The task: find the thickness of a film with (10-10) faces at which ZrTi2 (P6/mmm) has a density of states near the Fermi level of 1.32 states/eV per atom, within 0.04 states/eV per atom. We calculate with PBEsol in GPAW 26.7.0. Here the calculation accepts only a few settings, namely 4, 8.1, 12.1 and 16.1 Å.

We start with 4 Å and obtain 2.59 states/eV per atom. Our first choice is the setting at one end of the range, and the result is too high. Only one side is left to search. We continue with 8.1 Å, which gives 1.73 states/eV per atom. The value approaches the target but does not reach it. At 12.1 Å, further along, we get 1.44 states/eV per atom. The last step goes the right way but not far enough, so we move on to 16.1 Å. It gives 1.35 states/eV per atom. With this value inside the tolerance, the search is complete after four runs.

Here are all the runs from this section, in the order we carried them out.

```json
[
  {"thickness (Å)": 4, "DOS within 0.2 eV of the Fermi level (states/eV per atom)": 2.59},
  {"thickness (Å)": 8.1, "DOS within 0.2 eV of the Fermi level (states/eV per atom)": 1.73},
  {"thickness (Å)": 12.1, "DOS within 0.2 eV of the Fermi level (states/eV per atom)": 1.44},
  {"thickness (Å)": 16.1, "DOS within 0.2 eV of the Fermi level (states/eV per atom)": 1.35}
]
```